Which of these 10 crystals that contain titanium reaches a Young's modulus of 231 GPa, within 10 GPa? Candidates are calculated singly with SevenNet-0 in SevenNet. Start from formation energy, known for each candidate from earlier calculations.

\begin{tabular}{lrr}
\hline
candidate & structure & formation energy (eV/atom) \\
\hline
TiTaNbAl9 & Fmm2 & -0.380 \\
Zr3Ti3Al2Ni & Amm2 & -0.305 \\
Hf2Ti2NbC5 & Imm2 & -0.864 \\
MgTiO3 & R3c & -2.975 \\
Ti2TaNbN4 & Pmm2 & -1.411 \\
Zr2HfTi3Al2Ni & Amm2 & -0.302 \\
TiTa2Al9 & C2/m & -0.347 \\
TiCrB3 & Cmcm & -0.684 \\
Ba4ZrHfTi2O12 & I4/mmm & -3.228 \\
ZrTi2TaO8 & Cmm2 & -3.058 \\
\hline
\end{tabular}

Use the trend found earlier for crystals that contain titanium: a higher formation energy mostly means a lower Young's modulus. The search begins with Zr3Ti3Al2Ni, giving 47 GPa. Too low, so the next pick has a lower formation energy: MgTiO3, −2.975 eV/atom, giving 169 GPa. Since the value is too low, Ba4ZrHfTi2O12 follows, its formation energy being lower at −3.228 eV/atom. It yields 238 GPa. The search ends here: this crystal is the one sought, after three runs.